## A search among crystals that contain nitrogen for a chosen band gap

The task is to find, among 11 crystals that contain nitrogen, one with a band gap of 2.8 eV, within 0.1 eV. Candidates are calculated one after another with HSE06 in VASP. The crystal structures used here had been relaxed beforehand with PBEsol.

The following table lists the candidates together with their known mean atomic mass.

```
candidate  structure  mean atomic mass (u)
In4SbN3        P-43m                    78
TiSiN2O           Cc                    24
V3N            P-6m2                    42
GaIn3N4        P-43m                    59
RbYCdN2         Ima2                    63
Ti4TaN5         Immm                    44
Ti3Si3N8          Pm                    24
Sr3BiN         Pm-3m                    97
AlIn3SbN3       Pmm2                    67
ScIn5N6           Cm                    59
YSc2AlN4          Cm                    33
```

The choice is guided by earlier results for crystals that contain nitrogen, in which a higher mean atomic mass mostly goes with a smaller band gap. In4SbN3 is the first candidate. Its result is 0.0 eV. Because the last result is too low, the next choice is Ti3Si3N8, a crystal with a lower mean atomic mass (24 u). It gives 2.8 eV. This crystal meets the target within the tolerance, and no further candidates need to be checked.